## Finding a target net spin moment per atom among crystals of space group P4/mmm

Which of the 10 crystals of space group P4/mmm reaches a net spin moment per atom of 0.70 μB, within 0.06 μB? The candidates are calculated in turn with PBE, using GPAW.

For each candidate, the density of states near the Fermi level has already been calculated. These values are collected in the following table.

```
candidate  DOS within 0.2 eV of the Fermi level (states/eV per atom)
Fe3Pd2Pt                                                        0.66
MgTiCu2                                                         0.65
CdCoO2                                                          0.96
Sr2TiCrO6                                                       0.32
FeCu3                                                           0.62
Mn3Co2Ni                                                        0.80
TaFePb2O6                                                       0.26
NbFePb2O6                                                       0.26
FePbCO2                                                         0.38
TiCu                                                            1.33
```

The choice is guided by earlier results for crystals of space group P4/mmm, which show that those with a higher density of states near the Fermi level mostly have a larger net spin moment per atom.

1. Starting with FePbCO2, the net spin moment per atom is found to be 0.32 μB.
2. This is too low, so a crystal with a higher density of states near the Fermi level is chosen next: FeCu3, with a density of states near the Fermi level of 0.62 states/eV per atom. It gives 0.66 μB.

This agrees with the target of 0.70 μB within the tolerance, which identifies the crystal sought after two runs.